The biaxial strain in the (001) plane required for a target volume per atom of CoNi3Si3Ge (Pm)

Calculations with MACE-MPA-0 in MACE are used to find the biaxial strain in the (001) plane that brings the volume per atom of CoNi3Si3Ge (Pm) to 12.33 Å³, within 0.02 Å³. Calculations are available only at the following settings: -1, 0, +1 and +2 %.

The first run, at +1 %, gives 12.45 Å³. The result is too high, and because stretching a crystal usually gives it more volume, the next setting is 0 %. It yields 12.33 Å³. The result meets the target of 12.33 Å³ within the tolerance, so no further run is needed. The search took two runs.